**Finding the strain along [001] under uniaxial stress that gives Ba2GeO4 (I4/mmm) a wanted band gap**

Question: at what strain along [001] under uniaxial stress is the band gap of Ba2GeO4 (I4/mmm) equal to 2.539 eV, within 0.005 eV? Method: PBEsol calculations with the unnamed code. Keep in mind that runs can be done at -1, 0, +1 and +2 % and nowhere in between.

We start at 0 % and get 2.504 eV. This is below the target, but one point does not give a direction. A second run at -1 % gives 2.536 eV. This is within the tolerance, so the search stops here.